Biaxial strain in the (0001) plane and the density of Cr2SbTe (P-6m2)

This section determines, by r2SCAN calculations in VASP, the biaxial strain in the (0001) plane for which the density of Cr2SbTe (P-6m2) is 6.479 g/cm³, within 0.020 g/cm³. The admissible settings for a run are limited to -2.4, -1.2, 0, +1.2 and +2.4 %.

At 0 %, the first run yields 6.571 g/cm³. At this stage the result was too high. It is known that stretching a crystal usually lowers its density. Accordingly, the search moved to +1.2 %, where the calculated value was 6.479 g/cm³. This result lies within the tolerance, and the search ended.